**Searching crystals that contain magnesium for a target band gap**

In this example we had 16 crystals that contain magnesium and wanted to find one with a band gap of 0.5 eV, within 0.1 eV. We calculated the band gap with PBEsol in GPAW, one candidate at a time. We began by looking up the formation energy of each candidate, which earlier calculations had already provided. These values are collected here.

```
candidate,formation energy (eV/atom)
NaMg2AlSe4 (I-42m),-1.093
MgScB4 (Pmmm),-0.519
Mg3PbSe2S2 (Cmmm),-1.078
Cs2MgCdBr6 (P-3m1),-1.617
Mg3Sb2 (Pn-3m),-0.251
MgGa6Co6 (P6/mmm),-0.234
MgBC (P-6m2),-0.011
Mg4Zn3O7 (Cm),-2.170
MgCd2SeS2 (I-4m2),-0.870
MgHg3S4 (Pm),-0.515
MgZn13 (Fm-3c),0.002
YMgIr (Imma),-0.449
MgZr2PbO6 (R3m),-2.691
MgHg2S3 (I-4m2),-0.619
Mg3ZnCd4Te8 (I-4m2),-0.540
MgZnTe2 (R3m),-0.588
```

Among crystals that contain magnesium, a higher formation energy had mostly gone together with a smaller band gap in earlier results. This pattern helped us decide which candidate to try.

Our first calculation was for YMgIr, which gave 0.0 eV. Too low. We moved to a crystal with a lower formation energy and chose MgCd2SeS2, at −0.870 eV/atom. Its result was 1.3 eV. A straight line through the last two results put the target at a formation energy of about −0.611 eV/atom. Of the candidates left, MgHg2S3 came nearest (−0.619 eV/atom), and it gave 0.5 eV. Its result fell within the tolerance of the target, and we ended the search after three runs.